Among 9 crystals that contain titanium, one with a mean nearest-neighbour distance of 2.2939 Å within 0.0200 Å is the goal. We compute the mean nearest-neighbour distance candidate by candidate with PBEsol in VASP. For every candidate, the mean atomic mass is available beforehand and appears in the table below.

```
candidate,mean atomic mass (u)
TiWH2O6 (R3),32.97
Ti2MoN3 (P-3m1),38.95
Ti3Co2PdGe3 (Amm2),65.09
Mg2TiGeO6 (C2/m),26.51
TiNbV2S8 (Pm),41.59
Ti2NiCN2 (P3m1),32.41
HfTi3O8 (P-4m2),37.51
Ti4Cu3Ag (Amm2),61.25
Hf2Ti2C3N (R-3m),62.84
```

The choice follows a trend from earlier results for crystals that contain titanium: those with a higher mean atomic mass mostly have a larger mean nearest-neighbour distance.

We begin with TiWH2O6 and obtain 1.5318 Å. Too low, so we pick a crystal with a higher mean atomic mass. The choice is Ti3Co2PdGe3, at 65.09 u, which gives 2.4440 Å. The linear estimate from the two latest results points to a mean atomic mass near 59.80 u. The closest remaining candidate is Ti4Cu3Ag, at 61.25 u, which yields 2.5943 Å. Against expectation, Ti4Cu3Ag lands further from the target. The mean atomic mass alone does not govern the result, so we keep searching. Since the value is too high, the search moves to TiNbV2S8, whose mean atomic mass is lower at 41.59 u. Its result is 2.2808 Å. This matches the target of 2.2939 Å, and the search stops after four runs.